## Looking through crystals that contain iron for a given density

The question is which of 11 crystals that contain iron has a density of 11.8 g/cm³, within 0.2 g/cm³. The density is calculated for one candidate at a time with PBE in the unnamed plane-wave code. For all candidates the mean atomic mass is known in advance:

| candidate | structure | mean atomic mass (u) |
|---|---|---|
| MnFe5CoNi | P4/mmm | 56 |
| FeCoB2 | I-4m2 | 34 |
| Zn5FeO6 | Cm | 40 |
| Lu2Fe3Si5 | Ibam | 66 |
| FeGe | P2_13 | 64 |
| Fe2NiPt | P2/m | 91 |
| CrCd2FePt2 | R3m | 120 |
| FeNi | Cmmm | 57 |
| Fe3Ni2Ir4Si3 | P-3m1 | 95 |
| FeCo2Au4 | R-3m | 137 |
| FeCo | Fd-3m | 57 |

For crystals that contain iron, earlier results suggest that a higher mean atomic mass mostly goes with a higher density, and the choice of candidates follows this.

First candidate: MnFe5CoNi, with a density of 8.2 g/cm³.

The result is below the target. I turn to a crystal with a higher mean atomic mass, Fe3Ni2Ir4Si3 (95 u), which gives 12.4 g/cm³.

A straight line through the last two results puts the target at a mean atomic mass of about 89 u. Of those left, Fe2NiPt comes nearest (91 u). It gives 11.9 g/cm³.

So this is the crystal that fits the target of 11.8 g/cm³. The search ends after three runs.